The question is which of 14 crystals that contain zirconium reaches a density of states near the Fermi level of 0.407 states/eV per atom within 0.030 states/eV per atom. Calculations with r2SCAN in GPAW 26.7.0 address one candidate at a time. Before these calculations, all structures had been relaxed with PBE. For each candidate the mean atomic mass is known in advance:

\begin{tabular}{lrr}
\hline
candidate & structure & mean atomic mass (u) \\
\hline
ZrTaGe2 & Immm & 104.36 \\
ZrNbZn2 & Amm2 & 78.72 \\
ZrTiC2 & Pmmn & 40.78 \\
Zr2TiTaSi4 & Pmm2 & 65.45 \\
CaLa2Zr & P-3m1 & 102.28 \\
ZrTiSi2 & P2\_1/m & 48.82 \\
MgZr3 & Cu3Au type & 74.49 \\
ZrAg & P4/nmm & 99.55 \\
ZrAs & NiAs type & 83.07 \\
Zr2HfTiSi4 & Pmm2 & 65.14 \\
ZrBe5 & P6/mmm & 22.71 \\
ZrMoN2 & P-3m1 & 53.80 \\
Zr2InS3 & P-3m1 & 65.57 \\
Cs2BaZrS4 & P-3m1 & 77.83 \\
\hline
\end{tabular}

Earlier results for crystals that contain zirconium show that those with a higher mean atomic mass mostly have a higher density of states near the Fermi level. This guides the choice of candidates. Candidate 1, ZrAs: density of states near the Fermi level 0.542 states/eV per atom. Above target. MgZr3, whose mean atomic mass is lower at 74.49 u, gives 1.064 states/eV per atom. Against the rule of thumb, MgZr3 lies further from the target. So mean atomic mass does not decide alone. The search goes on. A candidate with a lower mean atomic mass should bring the value down. The next one is ZrBe5, whose mean atomic mass is 22.71 u, and it gives 0.233 states/eV per atom. Linear estimate: target at mean atomic mass ≈ 33.55 u. The closest remaining candidate, ZrTiC2 at 40.78 u, gives 0.130 states/eV per atom. For ZrTiC2 the result moved the wrong way. This shows that mean atomic mass alone does not determine the outcome. The search continues. Since the value falls short of the target, Zr2HfTiSi4 was taken next because of its higher mean atomic mass of 65.14 u. The result is 0.402 states/eV per atom. With a target of 0.407 states/eV per atom, this crystal meets the criterion, and no further crystals are needed.